The question is which strain along [110] under uniaxial stress brings the uniaxial stress of Ba2ZrTiO6 (P4/mmm) to 2.6 GPa, within 0.5 GPa. It is answered by PET-MAD-S 1.6 calculations carried out with UPET 0.3.1. Runs are available at -2, -1, +1 and +2 % and at no intermediate or further settings.

The first run, at -2 %, gives -5.2 GPa. Because more stretching needs more tensile stress, a value that is too low indicates which side to search. The next setting was +1 %, and the result was 2.5 GPa. The result is within the tolerance, which ends the search. In total, two runs were needed.